Minimum direct gap of Hf2GeSnO8 (Immm) as a function of biaxial strain in the (001) plane

We search for the biaxial strain in the (001) plane that brings the minimum direct gap of Hf2GeSnO8 (Immm) to 2.127 eV within 0.020 eV, using PBE in VASP. The setup permits calculations at -2.4, -1.6, -0.8 and 0 % and at no other settings.

The search begins at 0 %, which gives 1.865 eV.

The search opens at the extreme end of the range, and the result there is too low. That leaves settings on one side only. We run −1.6 % next and obtain 2.126 eV. This is close enough to 2.127 eV to meet the tolerance, so no further runs follow.